# Solving for biaxial strain in the (001) plane: the mean nearest-neighbour distance of NiSi (Pnma)

Which biaxial strain in the (001) plane yields a mean nearest-neighbour distance of 2.269 Å (within 0.001 Å) for NiSi (Pnma)? We answer with PBE calculations in VASP. Only -3, -2, -1 and 0 % are available as settings for the runs.

The search begins at 0 %, which gives 2.287 Å. We know that stretching a crystal usually moves its atoms apart. With the current value too high, this points to -2 %, which yields 2.273 Å.

The last two runs, joined by a straight line, reach the target near -2.6 %. The run at -3 %, the nearest setting, returns 2.267 Å. Between the neighbouring settings -3 % and -2 % the result passes the target 2.269 Å, but neither run lands within the tolerance. Of the two, -3 % gives the closer value, 2.267 Å. Interpolating linearly, we place the target at roughly -2.7 %.